Using LDA in Quantum ESPRESSO, we search for the strain along [001] under uniaxial stress at which the Fermi velocity of MgCdTe2 (P4/mmm) lies within 0.020 ×10⁵ m/s of 4.820 ×10⁵ m/s. Runs are available only at -1.5, -1, -0.5 and 0 %, and no intermediate settings may be used.

Our first run is made at 0 %, and it gives 4.639 ×10⁵ m/s.

The value from the first run, made at an extreme setting, is too low. Because no setting lies further out on that side, the search must turn toward the others, and the next run, with -0.5 %, gives 4.702 ×10⁵ m/s.

The straight line through the two latest runs meets the target at about -1.44 %. Taking the nearest available setting, -1.5 %, we find 4.877 ×10⁵ m/s.

A linear estimate from the last two points puts the target at roughly -1.17 %, so the next run is at -1 %, the nearest setting we can use. It yields 4.781 ×10⁵ m/s.

No available setting meets the tolerance. The target of 4.820 ×10⁵ m/s lies between the results for the neighbouring settings -1.5 % and -1 %, but both miss it by too much. Of the two, -1 % comes closest, giving 4.781 ×10⁵ m/s, and a straight-line interpolation between them places the target at about -1.20 %.

To close the exercise, the table below summarizes each run in the sequence in which it was made.

| strain (%) | mean Fermi velocity (×10⁵ m/s) |
|---|---|
| 0 | 4.639 |
| -0.5 | 4.702 |
| -1.5 | 4.877 |
| -1 | 4.781 |